Calculations with PBEsol in the unnamed plane-wave code, done for one candidate at a time, are used to find which of 10 crystals of the Cu3Au type has a minimum optical phonon frequency of 145 cm⁻¹, within 4 cm⁻¹. The following table lists the known mean atomic mass of every candidate.

```
candidate  mean atomic mass (u)
InCu3                        76
Ni3Pt                        93
CrPt3                       159
TaAg3                       126
Ga3Rh                        78
Au3Pd                       174
InAg3                       110
InAu3                       176
MnAl3                        34
TiGa3                        64
```

Among crystals of the Cu3Au type, a higher mean atomic mass has mostly gone with a lower minimum optical phonon frequency in earlier results, and the search uses this as a guide.

The first candidate is InCu3, with a minimum optical phonon frequency of 113 cm⁻¹.

The next candidate, MnAl3, has a lower mean atomic mass (34 u), as the last result was too low. It gives 204 cm⁻¹.

Linear estimate from the last two results: a mean atomic mass of about 61 u. Nearest among those left is TiGa3 with 64 u. Its result is 146 cm⁻¹.

The target of 145 cm⁻¹ is met within the tolerance by this crystal, and no further candidates are needed.